Screening crystals that contain arsenic for a target volume per atom

This search covers 16 crystals that contain arsenic. The target is a volume per atom of 25.72 Å³, within 0.60 Å³. PBE+rVV10L calculations in VASP 6.6.1 are run for one candidate at a time.

The following table gives the mean atomic mass of all candidates. These values were available before the search.

```json
[
  {"candidate": "AlBAsN", "structure": "R3m", "mean atomic mass (u)": 32},
  {"candidate": "WAs2", "structure": "I4/mmm", "mean atomic mass (u)": 111},
  {"candidate": "AsP4", "structure": "I4/mmm", "mean atomic mass (u)": 40},
  {"candidate": "Sn4As", "structure": "I4/mmm", "mean atomic mass (u)": 110},
  {"candidate": "ZnGeAs2", "structure": "P-4m2", "mean atomic mass (u)": 72},
  {"candidate": "B2AsN", "structure": "P-6m2", "mean atomic mass (u)": 28},
  {"candidate": "Al2Ga3As5", "structure": "R3m", "mean atomic mass (u)": 64},
  {"candidate": "AlAs", "structure": "zinc blende", "mean atomic mass (u)": 51},
  {"candidate": "LiPd2As", "structure": "Heusler", "mean atomic mass (u)": 74},
  {"candidate": "Zr2SiAs", "structure": "Pmn2_1", "mean atomic mass (u)": 71},
  {"candidate": "ZnGeAs2", "structure": "R3m", "mean atomic mass (u)": 72},
  {"candidate": "AlInSbAs", "structure": "P3m1", "mean atomic mass (u)": 85},
  {"candidate": "GaAs", "structure": "zinc blende", "mean atomic mass (u)": 72},
  {"candidate": "InAs", "structure": "Immm", "mean atomic mass (u)": 95},
  {"candidate": "Bi4As", "structure": "I4/mmm", "mean atomic mass (u)": 182},
  {"candidate": "Al5Ga2InSb2As6", "structure": "Pm", "mean atomic mass (u)": 68}
]
```

Earlier results for crystals that contain arsenic show that those with a higher mean atomic mass mostly have a larger volume per atom. This trend guides the choice of candidates. We start with Al2Ga3As5. The calculation gives 23.41 Å³. The value is below the target. The next candidate needs a higher mean atomic mass. AlInSbAs has 85 u and gives 29.45 Å³. The value is above the target. The next candidate needs a lower mean atomic mass. Al5Ga2InSb2As6 has 68 u and gives 25.55 Å³. This crystal fulfils the target of 25.72 Å³. The search is complete.